Biaxial strain in the (0001) plane as a means of setting the band gap of ScGaCu2O4 (P312)

Using Quantum ESPRESSO 7.5 with PBEsol, we determine the biaxial strain in the (0001) plane at which the band gap of ScGaCu2O4 (P312) comes to 1.54 eV, allowing a tolerance of 0.01 eV. Runs are limited to -1.5, 0, +1.5 and +3 %, and no intermediate settings are available.

The first run, at 0 %, gives 1.60 eV.

The value exceeds the target. Since one run alone does not indicate the direction, we try +1.5 % next and obtain 1.55 eV. With this, the target of 1.54 eV is met within the tolerance, and the search stops here.